To find which of 9 crystals that contain rubidium comes within 0.100 g/cm³ of a density of 4.244 g/cm³, I ran PBEsol in VASP for one candidate at a time.

The table gives the known mean atomic mass of each candidate.

```
candidate,mean atomic mass (u)
Rb2GaAuCl6 (Fm-3m),65.0
Rb2Au2ICl5 (P1),86.9
CsRbAu2Te2 (Pmm2),144.6
RbNbO3 (cubic perovskite),45.3
Rb2Y2S3O (Pm),57.6
RbGaH4 (I-4m2),26.5
Rb2LiRhBr6 (P-3m1),76.0
CsRbLiInCl6 (F-43m),55.3
RbAuTe (Pmma),136.7
```

Earlier results for crystals that contain rubidium point to a rule that holds for most of them: a higher mean atomic mass goes with a higher density. The candidates were picked on that basis.

The first candidate is CsRbLiInCl6, with a density of 3.503 g/cm³. The value is too low, so a higher mean atomic mass is needed. Rb2LiRhBr6, at 76.0 u, gives 4.309 g/cm³. So this crystal is the one that was wanted, and no further candidates need to be checked.